## Solving for the biaxial strain in the (0001) plane at which WMoTe3S (P3m1) reaches a target band gap

At which biaxial strain in the (0001) plane does the band gap of WMoTe3S (P3m1) come to 0.457 eV, within 0.010 eV? We answer this with rev-vdW-DF2 calculations in VASP. The search is limited to the settings -2.4, -1.2, 0 and +2.4 %.

At 0 %, the first run yields 0.233 eV.

The value is too low. With one run, the direction is unclear. We add a run at +2.4 %, with result 0.000 eV.

A straight line through the last two runs reaches the target at about -2.3 %. The nearest available setting is -2.4 %. It gives 0.453 eV.

The result is close enough to 0.457 eV. No further run is needed.